**Screening films that contain oxygen by their electron affinity**

Here is our question. Which of 15 films that contain oxygen has an electron affinity of 1.77 eV, within 0.20 eV? We calculate the electron affinity for one candidate at a time, using r2SCAN+D3(BJ) in the unnamed code. All structures had been relaxed in advance. That relaxation used r2SCAN, a different method.

Earlier calculations give the band gap of each candidate. The table below lists these values.

```
candidate,crystal structure,film,band gap (eV)
ZrTiO4(110),C2/m,7.4 Å,3.72
NbAlO4(010),Pbcn,16.9 Å,3.10
Zn2CuAs2O8(001),P-1,18.8 Å,1.58
Sr2GaSbO6(100),I4/m,8.3 Å,1.72
Sr2HfSiO6(110),Fm-3m,10.9 Å,1.75
LuGaO3(11-20),R3c,10.8 Å,3.37
SrBiIO2(100),Cmcm,8.8 Å,1.37
SrBiClO2(100),Cmcm,5.7 Å,2.86
KSbO3(10-11),R-3,9.1 Å,3.18
La3LuO6(010),Cm,3.8 Å,3.20
CdSnO3(11-20),R-3,5.5 Å,1.83
Nb2Cu3O8(001),P-1,17.3 Å,0.78
Al2Ga2GeO8(001),C2/m,7.6 Å,2.00
WSnO4(110),I4_1md,9.5 Å,2.09
Ga2O3(001),C2/m,16.9 Å,1.75
```

We can use earlier results for films that contain oxygen. In these, a larger band gap usually comes with a smaller electron affinity. So the band gap helps us choose. The first candidate is La3LuO6(010). Its electron affinity comes out as 1.13 eV. The value lies below the target. The next candidate should have a smaller band gap. SrBiClO2(100) has 2.86 eV, and it gives 3.51 eV. A straight line through the last two results puts the target at a band gap of about 3.11 eV. Of the remaining candidates, NbAlO4(010) comes nearest (3.10 eV), and it gives 3.98 eV. With NbAlO4(010), we got further from the target. The rule of thumb did not work here. Other things besides the band gap matter. The search goes on. To bring the value down, we pick a crystal whose band gap is larger: KSbO3(10-11), at 3.18 eV. The result is 1.73 eV. This crystal fits. The search is over.